Tuning the lattice parameter a of Ta2Co (I4/mcm) through the share of Co replaced by Ni

To find the share of Co replaced by Ni for which the lattice parameter a of Ta2Co (I4/mcm) equals 6.1527 Å within 0.0050 Å, we run a series of PBE calculations in VASP. The calculations are limited to a fixed set of settings, namely 0, 25, 50, 75 and 100 %.

Our first run is at 50 % and gives 6.1761 Å. The result lies above the target. To learn which way to go, we add a run at 75 %, which gives 6.2044 Å. A linear estimate from the last two results puts the target near 29 %. We therefore run at 25 %, the closest available setting, and obtain 6.1519 Å. Since this lies within the tolerance, no further runs are needed.